# Search over share of Au replaced by Pt for a target density of states near the Fermi level in LuZrAu4 (C2/m)

This entry tracks a search over share of Au replaced by Pt for LuZrAu4 (C2/m). The target is a density of states near the Fermi level of 0.354 states/eV per atom within 0.010 states/eV per atom, and each run uses r2SCAN in the unnamed plane-wave code. For the structures, a prior PBE relaxation was used. Available settings for the runs: 0, 25, 50, 75 and 100 %, and no others.

Run 1, at 0 %, comes out at 0.304 states/eV per atom. Since the opening run already used the extreme setting and fell short, the search can only move one way from here. Running 50 % next: 0.351 states/eV per atom. Done after two runs: 50 % gives 0.351 states/eV per atom, close enough to 0.354 states/eV per atom.